Goal: a Fermi velocity of 3.6 ×10⁵ m/s, within 0.3 ×10⁵ m/s, among 11 crystals of space group P-3m1. The Fermi velocity comes from r2SCAN calculations in GPAW 26.7.0, one candidate at a time. The crystal structures had been relaxed with PBE before these calculations.

Each candidate's mean atomic mass is already available and appears in the table below.

```
candidate,mean atomic mass (u)
CaLa2Zr,102.28
CuAu2,152.50
LiAg2,74.23
TiCrS2,41.00
MnCrSe2,66.22
SiSn,73.40
TiMoN2,42.96
NiRuBi2,144.43
ZnNiBi2,135.51
TiCrTe2,88.77
NiPdBi2,145.77
```

Earlier results for crystals of space group P-3m1 show that those with a higher mean atomic mass mostly have a higher Fermi velocity. This guides the choice of the next candidate.

1. Starting with SiSn, the Fermi velocity is 4.3 ×10⁵ m/s.
2. Too high, so I pick MnCrSe2, whose mean atomic mass is lower at 66.22 u. Its result is 4.0 ×10⁵ m/s.
3. Above target. The next choice is TiMoN2, with a lower mean atomic mass of 42.96 u, giving 3.7 ×10⁵ m/s.

This is the crystal that was looked for, so the search ends here.